At which biaxial strain in its plane does the mean nearest-neighbour distance of TiSnSe4 (single layer) reach 2.6514 Å, within 0.0020 Å? We answer this with PBE calculations in VASP 6.6.1. The setting must come from the list 0, +1.2, +2.4 and +4.8 %, as these are the only values at which a run is possible.

The search opens with a run at 0 %. It yields 2.6145 Å. The value so far is too low. Since stretching a crystal usually moves its atoms apart, the next run moves to +2.4 %, which gives 2.6330 Å. A straight line through the last two runs reaches the target at about +4.8 %. The nearest available setting is +4.8 %, and it gives 2.6505 Å. With this value inside the tolerance, the search stops. It takes three runs in all.